Effective electron mass across crystals that contain chlorine and the search for a target value

The task is to pick out, from 9 crystals that contain chlorine, a crystal whose effective electron mass is 0.68 mₑ within 0.02 mₑ. Each candidate is calculated in turn with r2SCAN, using GPAW 26.7.0.

From earlier calculations, the minimum direct gap of each candidate is already known. Here they are:

```
candidate          minimum direct gap (eV)
BaMgCl2F2 (Cm)                       5.676
ZnBe2Cl6 (C222)                      5.502
K3PCl6 (Fm-3m)                       3.244
Rb2ICl (P4/mmm)                      4.221
Rb2YAgCl6 (Fm-3m)                    4.549
AlCdS2Cl (P2/m)                      2.092
Cu4ICl3 (P-43m)                      0.978
Li4Br3Cl (Pm-3m)                     6.130
NaAgBrCl (R3m)                       2.955
```

In earlier results for crystals that contain chlorine, the ones with a larger minimum direct gap were mostly also the ones with a larger effective electron mass, and that guided the order of the search.

The first calculation, for AlCdS2Cl, gave 0.28 mₑ.

The result lies below the target. The next candidate was ZnBe2Cl6, with a larger minimum direct gap of 5.502 eV, and it gave 0.69 mₑ.

Since that is close enough to 0.68 mₑ, this crystal is the one the search was meant to find, and the search ends after two runs.